## Crystals of space group Pm screened by minimum direct gap

Among 9 crystals of space group Pm, one with a minimum direct gap of 1.807 eV, within 0.040 eV, was sought. Each candidate was calculated in turn with HSE06@PBE in GPAW. All crystal structures came from an earlier relaxation with rev-vdW-DF2. The following table lists the mean atomic mass of each candidate, which was known before any calculation.

\begin{tabular}{lr}
\hline
candidate & mean atomic mass (u) \\
\hline
WMo3Se4S4 & 76.3 \\
Ge2Sn2TeS3 & 75.8 \\
Mo4TeSe4S3 & 77.0 \\
Pb4Te2SeS & 149.4 \\
Ge3SnTe2Se2 & 93.7 \\
Mg2CdSn5O8 & 55.2 \\
Mo4Te7Se & 113.0 \\
W2Mo2Te7S & 123.7 \\
Pb8Te2Se3S3 & 140.4 \\
\hline
\end{tabular}

Earlier results for crystals of space group Pm showed that those with a higher mean atomic mass mostly had a smaller minimum direct gap. This guided the choice of candidates.

1. The search started from WMo3Se4S4, which gave 1.608 eV.
2. This was too low, so a crystal with a lower mean atomic mass came next: Mg2CdSn5O8, with a mean atomic mass of 55.2 u. It gave 1.782 eV.

With this, the crystal matching 1.807 eV had been found, after two runs.